Starting from 12 crystals that contain tellurium, candidates were calculated one by one with PBE+D3(BJ) in VASP to find one with a maximum zone-centre phonon frequency without LO shift of 345.74 cm⁻¹, within 10.00 cm⁻¹. The volume per atom of each candidate was known from earlier calculations and is listed below.

| candidate | structure | volume per atom (Å³) |
|---|---|---|
| AsPTe2Se | R3m | 24.311 |
| BiTeF | P6_3mc | 26.692 |
| Hg2TeSe | R3m | 32.330 |
| InBiTeSe2 | R3m | 28.348 |
| Ti2Te3Se | P3m1 | 24.795 |
| Al4TeSe2S | P3m1 | 25.116 |
| SnTeSe | P6_3mc | 27.360 |
| WMoTeSe3 | P3m1 | 20.848 |
| In4TeSe2S | P3m1 | 29.852 |
| WTeS | P-3m1 | 20.661 |
| Ga4TeSe2S | P3m1 | 24.927 |
| Al4Te2SeS | Cm | 26.686 |

Candidates were chosen using a trend seen in earlier results for crystals that contain tellurium, where a larger volume per atom mostly came with a lower maximum zone-centre phonon frequency without LO shift.

The first candidate was InBiTeSe2, with a maximum zone-centre phonon frequency without LO shift of 174.60 cm⁻¹.

This was too low, so a crystal with a smaller volume per atom came next: AsPTe2Se, with a volume per atom of 24.311 Å³. It gave 292.54 cm⁻¹.

Being too low, this pointed to a crystal with a smaller volume per atom. The choice was WMoTeSe3, with 20.848 Å³, and it gave 342.99 cm⁻¹.

The search ended here, since this crystal was the one being looked for.